Which biaxial strain in the (0001) plane gives MnSnO3 (R3c) the right volume per atom

So, for MnSnO3 (R3c): which biaxial strain in the (0001) plane brings its volume per atom to 11.79 Å³, to within 0.02 Å³? We'll work it out with PBEsol, using the unnamed plane-wave code. We can only run it at -2, -1, 0, +1 and +2 %, so those are the settings to pick from.

First try: 0 %, which gives 11.69 Å³. We know that stretching a crystal usually gives it more volume. With the current value too low, the sensible next step is +1 %, and that gives 11.79 Å³. So we're within the tolerance, and that ends the search.